We search for the strain along [0001] under uniaxial stress that brings the volume per atom of CuAuSn2 (P-3m1) to 20.52 Å³, with a tolerance of 0.01 Å³. Each run uses PBEsol in Quantum ESPRESSO 7.5. The calculations can be set up for the following settings and no others: 0, +1.2, +2.4 and +3.6 %.

At 0 %, the first calculation yields 20.28 Å³. It is known that stretching a crystal usually gives it more volume. The value so far is too low, so the next run uses +2.4 %, with a result of 20.44 Å³. The last two runs define a line that meets the target near +3.6 %. Running at +3.6 %, the nearest setting, gives 20.52 Å³. The deviation from the target of 20.52 Å³ is within the tolerance, so no further runs are needed.